### Strain along [010] under uniaxial stress as a control on the volume per atom of Si2SnO6 (C222)

At which strain along [010] under uniaxial stress would the volume per atom of Si2SnO6 (C222) come to 16.275 Å³, within 0.008 Å³? We answered this with PBEsol runs in Quantum ESPRESSO. The search was limited to the settings for which runs were possible, namely 0, +1, +2 and +3 %.

Starting at 0 %, we obtained 16.219 Å³. Because stretching a crystal usually gives it more volume, and the value so far was too low, we moved to +1 %. It gave 16.275 Å³. The value was within the tolerance, which ended the search.